This search uses PBEsol in GPAW 26.7.0 to calculate the minimum direct gap of 13 crystals that contain fluorine, one at a time, until one comes to 4.9 eV within 0.2 eV.

Earlier calculations already give the formation energy of each candidate:

\begin{tabular}{lrr}
\hline
candidate & structure & formation energy (eV/atom) \\
\hline
BaF2 & Pnma & -3.8369 \\
Na2YTe2F & Cmmm & -1.6495 \\
AgAsF4 & Cmmm & -1.5360 \\
RbIF2 & R-3m & -1.8770 \\
CsGeI2F & Pm & -1.4733 \\
SrPbF4 & P4/mmm & -3.1332 \\
BaZn2F6 & P-3m1 & -2.6465 \\
LaVN2F2 & Imma & -2.0735 \\
Ba3CdF8 & Pm & -3.3871 \\
SrCa2F6 & I4/mmm & -3.9262 \\
CsGeI2F & P4/mmm & -1.4175 \\
TaO2F & P4/mmm & -2.8719 \\
GaSnF5 & Immm & -2.4193 \\
\hline
\end{tabular}

For crystals that contain fluorine, earlier data suggest the formation energy and the minimum direct gap mostly move in opposite directions: a higher formation energy usually means a smaller minimum direct gap. This steers the search. Candidate one is AgAsF4, and it gives 1.9 eV. Too low, so the next pick has a lower formation energy. That is BaZn2F6, at -2.6465 eV/atom, and it comes out at 4.2 eV. A linear estimate from the last two results points to a formation energy of about -2.9845 eV/atom. The closest remaining candidate is TaO2F (-2.8719 eV/atom), which gives 2.4 eV. Against the rule of thumb, TaO2F took the result further from the target. Clearly formation energy is not the whole story, and we continue. Since the value falls short, we turn to SrCa2F6, with a lower formation energy of -3.9262 eV/atom. The result is 7.1 eV. By a straight line through the two latest points, the target corresponds to a formation energy of about -3.4327 eV/atom. We pick Ba3CdF8, at -3.3871 eV/atom, and get 4.8 eV. This crystal meets the target, so the search is done.